### Pressure needed for a chosen maximum atomic spin moment in MnS (wurtzite)

I look for the pressure that gives MnS (wurtzite) a maximum atomic spin moment of 4.103 μB, within 0.030 μB. Method: PBEsol, run in VASP 6.6.1. I can only run the calculation at 0, 1.5, 3, 4.5 and 6 GPa.

Starting point 0 GPa. Result: 4.280 μB.
I started at one end of the available settings and the value was too high. Every remaining setting lies on one side. With 1.5 GPa the value is 4.218 μB.
A straight line through the last two runs reaches the target at about 4.3 GPa. The nearest setting available is 4.5 GPa, which gives 4.027 μB.
The last two points, joined by a straight line, put the target near 3.3 GPa. Closest available: 3 GPa. It gives 4.110 μB.
That meets the target of 4.103 μB, and I end the search.